Finding the pressure that gives Ca2Zn3O5 (Immm) a set mean nearest-neighbour distance

Task: find the pressure at which the mean nearest-neighbour distance of Ca2Zn3O5 (Immm) reaches 2.0708 Å within 0.0030 Å, using MACE-MPA-0 calculations in MACE 0.3.16. The search is restricted to the settings 0, 4, 8 and 16 GPa.

At 0 GPa: 2.1003 Å. The current value is too high. As pressure usually brings the atoms closer together, 8 GPa is the setting to try next. It gives 2.0707 Å.

This lies within the tolerance. Done after two runs. By interpolation, exactly 2.0708 Å corresponds to about 7.97 GPa.